Search among crystals that contain vanadium for a prescribed elastic constant C11

Calculations with PBEsol in the unnamed code were performed for one candidate at a time, to identify which of 12 crystals that contain vanadium has an elastic constant C11 of 378 GPa within 20 GPa. The formation energy of each candidate, taken from earlier calculations, is listed below.

| candidate | formation energy (eV/atom) |
|---|---|
| Ti2VCN2 (I4mm) | −1.372 |
| TaVAl6 (P4/mmm) | −0.299 |
| V6SnPb (Pm-3) | 0.040 |
| TiVSi2 (P4/mmm) | −0.244 |
| Ta2VN3 (P-6) | −1.237 |
| V2AlFe3 (P4/mmm) | −0.348 |
| ZrHf2VN4 (P3m1) | −1.587 |
| V2CoNi2Si4 (P3m1) | −0.261 |
| VMo4Si2Ge (I4/mcm) | −0.420 |
| SrVBi2 (I4/mmm) | −0.227 |
| HfVWC3 (P3m1) | −0.452 |
| ZrTiVC2 (R3m) | −0.619 |

Among crystals that contain vanadium, a higher formation energy has mostly gone with a lower elastic constant C11 in earlier results, and the selection was made accordingly. For Ti2VCN2, the first candidate, the calculated elastic constant C11 is 562 GPa. To lower the result, a candidate with a higher formation energy was selected: ZrTiVC2, with −0.619 eV/atom. It gives 359 GPa. This crystal meets the criterion, and the search stops here.